**Searching over the pressure to reach a target lattice parameter c for B2PN (P3m1)**

For B2PN (P3m1), we looked for the pressure at which the lattice parameter c was 18.334 Å, give or take 0.060 Å. We ran PBE+D3(BJ) in VASP at one setting after another. We restricted ourselves to 0, 2, 4 and 6 GPa, because no calculations could be carried out at any other setting.

As a starting point we chose 4 GPa. The result was 17.973 Å. At this point the value was too low. We knew that pressure usually shortens the lattice parameters, so we chose 0 GPa as the next setting, on the side that this pointed to. It gave 18.872 Å. Using a linear estimate from the last two runs, we expected the target at about 2.4 GPa. The run at 2 GPa, the nearest available setting, gave 18.320 Å. This met the target of 18.334 Å within the tolerance, so we stopped.